**Setting the biaxial strain in its plane to reach a chosen film height in NbPtS4 (single layer)**

At which biaxial strain in its plane does the film height of NbPtS4 (single layer) come to 2.76 Å? We accept results within 0.01 Å. The calculations use PBE in Quantum ESPRESSO 7.5. Only the following settings are possible for the runs: 0, +1.2, +2.4 and +4.8 %.

We begin with a run at +1.2 %. It gives 2.81 Å. That is too high. To find out which way to go, we make a second run at 0 %. The result is 2.85 Å.

A straight line through the last two runs reaches the target at about +2.7 %. The nearest setting we can use is +2.4 %. It gives 2.76 Å. That is close enough to the target of 2.76 Å. The search stops here.